Goal: pick, from 8 point defects in crystals that contain mercury, a crystal with a change in volume per atom of 0.50 % within 0.10 %. The change in volume per atom comes from r2SCAN+D3(BJ)-ATM runs in the unnamed code, one candidate at a time.

We already know the distance to the site's neighbours of each candidate from earlier calculations, listed here.

```json
[
  {"candidate": "Ga2HgSe4", "crystal structure": "I-4", "defect": "25% Bi", "mean distance to neighbours (Å)": 2.77},
  {"candidate": "CuAgHgSiSe4", "crystal structure": "I-4", "defect": "Ga-doped, cell of 32 atoms", "mean distance to neighbours (Å)": 2.61},
  {"candidate": "HgSe", "crystal structure": "R3m", "defect": "As-doped, −1.2% biaxial strain in the (111) plane, cell of 32 atoms", "mean distance to neighbours (Å)": 2.54},
  {"candidate": "Cd2Hg3Te3Se2", "crystal structure": "Cm", "defect": "Sb-doped, cell of 30 atoms", "mean distance to neighbours (Å)": 2.73},
  {"candidate": "HgO", "crystal structure": "Pnma", "defect": "Au-doped, cell of 32 atoms", "mean distance to neighbours (Å)": 2.04},
  {"candidate": "Ag2HgSiS4", "crystal structure": "I-42m", "defect": "Ga-doped, cell of 32 atoms", "mean distance to neighbours (Å)": 2.47},
  {"candidate": "HgS", "crystal structure": "zinc blende", "defect": "As-doped, cell of 54 atoms", "mean distance to neighbours (Å)": 2.49},
  {"candidate": "Mg2ZnCd2HgTe6", "crystal structure": "C2", "defect": "Bi-doped, cell of 36 atoms", "mean distance to neighbours (Å)": 3.04}
]
```

The choice draws on earlier results for point defects in crystals that contain mercury: where the distance to the site's neighbours is larger, the change in volume per atom is mostly larger as well.

Starting with Ga2HgSe4 with 25% Bi, we obtain 8.01 %.

Above target. Next comes Ga-doped Ag2HgSiS4, with a smaller distance to the site's neighbours (2.47 Å), and the result is -0.66 %.

The straight line through the two latest results hits the target near a distance to the site's neighbours of 2.51 Å. As-doped HgS, at 2.49 Å, is the nearest remaining choice and returns 0.49 %.

The result lies within the tolerance, so this is the crystal we look for, found after three runs.